**Finding the biaxial strain in the (0001) plane at which Ga2O3 (R-3c) reaches a target effective hole mass**

Which biaxial strain in the (0001) plane gives Ga2O3 (R-3c) an effective hole mass of 1.283 mₑ? We accept results within 0.020 mₑ. The calculations use GPAW with LDA. The atomic positions and cells had been relaxed with PBEsol before these runs. The available settings are -3, -1.5, 0, +1.5 and +3 %. Runs at any other setting are not possible.

The first run, at 0 %, gives 1.358 mₑ. This lies above the target. A second run at +1.5 % shows the direction. It gives 1.466 mₑ. Fit a straight line to the last two points. It predicts the target at about −1.0 %. So we try −1.5 %, which gives 1.272 mₑ. This is close enough to 1.283 mₑ. The search ends after three runs.